### Finding the thickness of a film with (001) faces that gives SrO (rock salt) the wanted band gap

For SrO (rock salt), we search for the thickness of a film with (001) faces that gives a band gap of 2.34 eV within 0.01 eV, calculating each setting with PBE in GPAW 26.7.0. Keep in mind that calculations are available only at 7.8, 10.4, 13 and 15.6 Å, so the answer has to be one of these settings.

At 15.6 Å, the first calculation yields 2.45 eV. Result of the first run, at an extreme setting: too high. Settings on one side are therefore excluded, and 13 Å is run next. It gives 2.44 eV. Continuing in the same direction to 7.8 Å, we find 2.34 eV. This is within the tolerance, so the search stops here.